Screening crystals of space group C2/m for a chosen mean nearest-neighbour distance

Goal: among 11 crystals of space group C2/m, a crystal with a mean nearest-neighbour distance of 1.91 Å (within 0.03 Å). Each candidate was run singly with PET-OMat-S in UPET. The mean atomic mass of each candidate was already known:

| candidate | mean atomic mass (u) |
|---|---|
| RbKHo2S4 | 72.8 |
| Ba2LaNbO6 | 60.2 |
| IrSe2 | 116.7 |
| Y2Sc3AlN6 | 35.3 |
| Mn2Cu3 | 60.1 |
| Ba2Ni5Ge4 | 78.1 |
| WMoSi2Ge2 | 80.2 |
| FeNi | 57.3 |
| ZrPt2SnS8 | 71.4 |
| Ta2MnSnO8 | 55.3 |
| Pb5SeS4 | 124.3 |

Previous results for crystals of space group C2/m had shown that the mean nearest-neighbour distance was mostly larger where the mean atomic mass was higher. This was used to pick candidates.

1. The first crystal calculated was Ba2Ni5Ge4, with a result of 2.52 Å.
2. Too high, so a crystal with a lower mean atomic mass was taken next: Ta2MnSnO8 (mean atomic mass 55.3 u). It gave 1.89 Å.

Ta2MnSnO8 met the target with 1.89 Å, after two runs.